### Share of C replaced by Si as a control parameter for the lattice parameter a of C (P6_3/mmc)

Calculations at the PBE level with GPAW 26.7.0 were used to find the share of C replaced by Si for which the lattice parameter a of C (P6_3/mmc) equals 3.245 Å to within 0.070 Å. No runs are possible at settings other than 0, 37.5, 62.5, 87.5 and 100 %.

The search was started at 0 %, where 2.516 Å was found.

The first run was performed at an end of the range of settings and fell short of the target. The remaining candidates therefore lay on one side only, and the calculation was repeated with 62.5 %, giving 3.212 Å.

With this value, the target is reproduced within the tolerance, and the search was terminated.